The question is which of 10 crystals of space group I4_1/a reaches a mean nearest-neighbour distance of 2.60 Å, give or take 0.03 Å. Each candidate gets its own PET-OMAD-S calculation in UPET. We start from the mean atomic mass of each candidate, which is already known:

| candidate | mean atomic mass (u) |
|---|---|
| ZrHfSe4 | 97.60 |
| LiGe | 39.78 |
| YVO4 | 33.97 |
| VPO4 | 24.32 |
| YAsO4 | 37.97 |
| ZrTiO4 | 33.85 |
| YNbO4 | 40.97 |
| CaMoO4 | 33.34 |
| NiCu2O4 | 35.68 |
| LuNbS4 | 66.02 |

So to pick the next candidate, we lean on what earlier results show for crystals of space group I4_1/a: those with a higher mean atomic mass mostly have a larger mean nearest-neighbour distance.

1. The first candidate is YVO4, which gives 1.82 Å.
2. Since the result is below the target, we pick ZrHfSe4 with its higher mean atomic mass of 97.60 u. That gives 2.58 Å.

That matches the target of 2.60 Å within the tolerance, so this crystal is the one we wanted.